Objective: find the biaxial strain in the (001) plane at which the density of AlGa3In2As6 (Cm) reaches 5.093 g/cm³, within 0.005 g/cm³. Method: PBEsol calculations in the unnamed plane-wave code. Only the settings 0, +0.5, +1 and +1.5 % can be run.

Starting at +1 %, the calculation gives 5.122 g/cm³.

The current value is too high. Since stretching a crystal usually lowers its density, the next run uses +1.5 %. It gives 5.092 g/cm³. The result meets the target of 5.093 g/cm³ within tolerance. The search ends after two runs.